At which biaxial strain in the (001) plane does the band gap of MgSn5O6 (P4mm) equal 0.63 eV, within 0.03 eV? PBE+D3(BJ) calculations in GPAW are used to answer this. Runs are available at -1.2, 0, +1.2 and +2.4 % and at no intermediate or further settings.

Starting at 0 %, the calculated value is 0.46 eV. The value is below the target, and the direction of change is not yet known, so a second run is done at -1.2 %, giving 0.28 eV.

A linear estimate based on the last two runs gives +1.1 %. This is rounded to the nearest available setting, +1.2 %, which gives 0.63 eV. This is within the tolerance, so the search ends after three runs.